Which of 10 crystals that contain hydrogen has a volume per atom of 12.4 Å³, within 0.5 Å³? Candidates are calculated one after another with LDA in VASP.

The following table gives the mean atomic mass of each candidate, known in advance.

```
candidate                  mean atomic mass (u)
SrHI (P4/nmm)                                72
NbH2 (fluorite)                              32
ScHO2 (P6_3/mmc)                             19
AlH4 (Pm-3m)                                  6
LuH2 (P6/mmm)                                59
LiH (CsCl type)                               4
Na3TeH (Pm-3m)                               40
CaAlSiH (P3m1)                               24
Ti2H (Pn-3m)                                 32
NaBeH3 (cubic perovskite)                     7
```

Among crystals that contain hydrogen, a higher mean atomic mass has mostly been found together with a larger volume per atom in earlier calculations, and the search is guided accordingly. NaBeH3 is calculated first, giving 7.1 Å³. The result is too low. Na3TeH, whose mean atomic mass is higher at 40 u, follows and gives 19.6 Å³. A straight line through the last two points meets the target at a mean atomic mass of about 21 u. The nearest remaining crystal is ScHO2 (19 u), which gives 9.7 Å³. The linear estimate based on the last two results is a mean atomic mass of 25 u. CaAlSiH, with 24 u, is the closest candidate left, and 16.2 Å³ is obtained. For the target of 12.4 Å³, the search was concluded without a result. It is inferred from the computed values and the search rule that a mean atomic mass between 19 u and 24 u would be needed. No untried candidate is found in that window. The closest computed value, 9.7 Å³, belongs to ScHO2.